For TiAl3 (I4/mmm), the strain along [110] under uniaxial stress is sought at which the volume per atom equals 15.73 Å³ to within 0.02 Å³. The runs are done with PBE in VASP 6.6.1. The available settings are limited to -2.4, -1.6, -0.8 and 0 %.

Starting at 0 % gives a value of 15.92 Å³.

It is known that stretching a crystal usually gives it more volume. The value so far being too high, −1.6 % was chosen next and gave 15.72 Å³.

This meets the target of 15.73 Å³ within the tolerance, and the search stops after two runs.

By interpolation, the value of exactly 15.73 Å³ corresponds to about −1.520 %.